Aim of these runs: find the biaxial strain in the (001) plane at which the volume per atom of HfTiO4 (Cmmm) comes to 11.332 Å³ within 0.020 Å³. Method: PBEsol, program: GPAW. I can only run the calculations at -1.6, -0.8, 0, +0.8 and +1.6 %.

Run 1, at +1.6 %, gives 11.707 Å³. Stretching a crystal usually gives it more volume. With the current value too high, that points me to +0.8 %, and the run there gives 11.580 Å³. The linear estimate from the last two runs is about -0.76 %. Nearest setting available: -0.8 %. Result: 11.336 Å³. Close enough to 11.332 Å³. I stop the search after three runs.

All runs described above are listed below in the order I made them.

```json
[
  {"strain (%)": 1.6, "volume per atom (Å³)": 11.707},
  {"strain (%)": 0.8, "volume per atom (Å³)": 11.580},
  {"strain (%)": -0.8, "volume per atom (Å³)": 11.336}
]
```